**Selecting one of the crystals of space group R3m by its Debye temperature**

Calculations with PET-OMat-S in UPET 0.3.1 search 9 crystals of space group R3m for a Debye temperature of 197 K, within 9 K. One candidate is calculated at a time.

The mean atomic mass of each candidate is already known. It is listed below.

```
candidate   mean atomic mass (u)
Nb3V3Ru2                      79
Fe2CoNi2                      58
HfAlSiC                       61
AlGa4P3N2                     43
AlIn3BiAs3                   101
YGaIn3N5                      57
ScGaIn3N5                     53
CdHgS2                        94
Ti3Cu7Mo3                     67
```

In crystals of space group R3m, the mean atomic mass and the Debye temperature mostly move in opposite directions, as earlier results show. Those with a higher mean atomic mass thus tend to have a lower Debye temperature. This guided the search.

The first candidate is ScGaIn3N5. Its Debye temperature is 415 K.

The result is too high. The next crystal, AlIn3BiAs3, has a higher mean atomic mass of 101 u. It yields 195 K.

This crystal is therefore the one sought.